### A crystal among point defects in crystals that contain niobium with the target substitution energy

I went looking among 10 point defects in crystals that contain niobium for one with a substitution energy of 3.6 eV (tolerance 0.1 eV), running the unnamed code with PBEsol on one candidate after another.

Here is the change in volume per atom for each candidate, taken from earlier calculations:

```
candidate	crystal structure	defect	change in volume (%)
NbMo3As4	Pm	Ge-doped, −1% biaxial strain in the (001) plane, cell of 32 atoms	0.14
NbAl3	I4/mmm	Ge-doped, cell of 36 atoms	-0.19
TaNb5N6	Cm	Sn-doped, cell of 36 atoms	1.71
NbInO4	P2/c	Si-doped, cell of 24 atoms	-5.68
NbSi4C5	Imm2	P-doped, cell of 50 atoms	2.27
Ti2NbN3	I4/mmm	W-doped, cell of 30 atoms	-0.53
NbCuPd6	P4/mmm	Co-doped, cell of 32 atoms	-0.04
NbMoN2	P-6m2	Sb-doped, cell of 36 atoms	2.34
Nb6AlSiC4	P-6m2	Cl-doped, cell of 48 atoms	2.02
HfTaNb4N6	Amm2	P-doped, cell of 24 atoms	4.26
```

For point defects in crystals that contain niobium, previous results suggest that a larger change in volume per atom tends to mean a higher substitution energy, and I picked candidates accordingly. First up was Co-doped NbCuPd6, at 0.7 eV. Too low. Next I took P-doped HfTaNb4N6, whose change in volume per atom is larger (4.26 %), and got 3.5 eV. That makes this the crystal I was after, matching 3.6 eV closely enough.